For SiGe3 (P3m1), the task is to find the biaxial strain in the (0001) plane at which the mean nearest-neighbour distance equals 2.395 Å to within 0.003 Å. The runs below are Tersoff calculations done in LAMMPS. Calculations are available at -4.5, -3, -1.5 and 0 % and at no other settings.

The search begins with a run at 0 %, which gives 2.412 Å.

To correct a value that is too high, we use the fact that stretching a crystal usually moves its atoms apart. This leads to -1.5 %, and the run gives 2.397 Å.

This is within the tolerance, so the search ends after two runs.